**Which of the crystals that contain germanium has the wanted minimum direct gap**

Using LDA in CP2K 2026.2, we calculate the minimum direct gap of 10 crystals that contain germanium one at a time until one reaches 0.58 eV, within 0.05 eV. All structures had been relaxed with r2SCAN before the properties were calculated with a different method. For each candidate, the mean atomic mass is known in advance, as the following table shows.

```
candidate	mean atomic mass (u)
ZrSi3GeSnN8 (R3m)	34.2
Si5Ge7 (P3m1)	54.1
SiGe3Sn2N8 (Pm)	42.5
Ge2BiSbS5 (Cm)	70.7
Ge3Sb2Te3S3 (Cm)	85.5
TiGeO4 (I-4m2)	30.7
Si10GeSn (Cm)	39.3
GeSn5N8 (F-43m)	55.6
Si3Ge5 (Pmm2)	55.9
Si11Ge (P3m1)	31.8
```

To decide which candidate to try, we rely on earlier results for crystals that contain germanium, in which those with a higher mean atomic mass mostly have a smaller minimum direct gap.

The search starts with SiGe3Sn2N8, for which the result is 1.59 eV. The result is too high, so we pick Ge2BiSbS5, which has a higher mean atomic mass of 70.7 u. Its calculation gives 0.39 eV. The result is too low, so we pick Si3Ge5, which has a lower mean atomic mass of 55.9 u. Its calculation gives 0.60 eV. This crystal satisfies the target of 0.58 eV, which ends the search.